## Which of the crystals of four elements reaches the wanted band gap?

This report follows a search among 13 crystals of four elements. The target is a band gap of 0.5 eV within 0.1 eV, and we calculate each candidate with HSE06 in VASP 6.6.1.

For each candidate, the volume per atom is already known from earlier calculations:

```
candidate           volume per atom (Å³)
ZnAlSbTe (R3m)                    29.194
In2Ag2TeSe3 (C2)                  29.672
ZnSnPbSe3 (P3m1)                  32.855
Ga2Cu2Te3S (C2)                   25.224
Al2CuAgTe4 (I-4)                  29.134
SrAu2SiS4 (I222)                  24.393
Sn4TeSeS6 (R3m)                   25.260
Ba3SrNi4O8 (Imm2)                 15.334
MgVSbO6 (Cm)                      11.700
AlCd2AgS4 (I-42m)                 23.412
Mg3ZnSe2S2 (Cmm2)                 23.634
Al2Ga4Sb3P3 (P3m1)                24.543
Mg2InAgS4 (I-42m)                 23.646
```

Earlier results for crystals of four elements show that those with a larger volume per atom mostly have a smaller band gap, and this guides the choice.

The first candidate is Al2Ga4Sb3P3, and its band gap comes out at 0.2 eV. We are below the target and move to a smaller volume per atom: AlCd2AgS4, at 23.412 Å³, yields 2.5 eV. Too high. We therefore turn to SrAu2SiS4, whose volume per atom is larger at 24.393 Å³, and obtain 2.0 eV. With three runs complete, we find no crystal that meets the goal of 0.5 eV. The data and the guiding rule call for a volume per atom from 24.393 Å³ to 24.543 Å³, and no untried candidate lies in that window. The closest we get is 0.2 eV, for Al2Ga4Sb3P3.